Target: an elastic constant C11 of 459 GPa for MgB2 (P6/mmm), within 1 GPa. Setting: share of Mg replaced by Sc. Method: PET-OMAD-S in UPET 0.3.1. Calculations are available only at 0, 25, 75 and 100 %.

The search begins at 100 %, with a result of 472 GPa. The search began at an end of the available settings. That result exceeds the target. The next candidate is 75 %, on the only side left. It yields 459 GPa. The result lies within the tolerance. The search ends after two runs.